For Ni4Pd (R-3m), which share of Pd replaced by Pt gives a lattice parameter a of 4.425 Å, within 0.001 Å? Each run is an EAM calculation in LAMMPS 22 Jul 2025. Only the following settings are available: 0, 33.3, 66.7 and 100 %.

At 33.3 %, the first run gives 4.441 Å. Too high. A single run cannot tell which way to go. The next run is at 66.7 %: 4.435 Å. The step was in the right direction. It was too small. At 100 % the value is 4.425 Å. The result is close enough to the target 4.425 Å. No further run is needed.